This section asks which biaxial strain in its plane gives WS2 (single layer) a mean nearest-neighbour distance of 2.464 Å, within 0.002 Å, and answers it with PBE calculations in SIESTA. Calculations can be done at 0, +1.2, +2.4 and +4.8 % and at no other setting.

Starting at +1.2 %, the result is 2.436 Å. It is known that stretching a crystal usually moves its atoms apart. With the current value too low, the search continues at +4.8 %, which yields 2.465 Å. This is within the tolerance, and the search ends. An interpolation between runs puts the exact value of 2.464 Å at about +4.68 %.